At which biaxial strain in the (001) plane does the mean nearest-neighbour distance of CaF2 (rutile) reach 2.274 Å, within 0.001 Å? PBE calculations in Quantum ESPRESSO answer this. The entries for this crystal cover 0, +1.2, +2.4 and +3.6 % and no other settings.

At +2.4 %, the starting point, the result is 2.297 Å. The value so far is too high. Since stretching a crystal usually moves its atoms apart, the next run uses +1.2 %, which gives 2.294 Å.

The change was in the right direction but too small. A run further on, at 0 %, gives 2.274 Å. This satisfies the tolerance. No more settings are tried.

All runs described above are listed below in the order in which they were made.

```
strain (%)  mean nearest-neighbour distance (Å)
2.4                                       2.297
1.2                                       2.294
0                                         2.274
```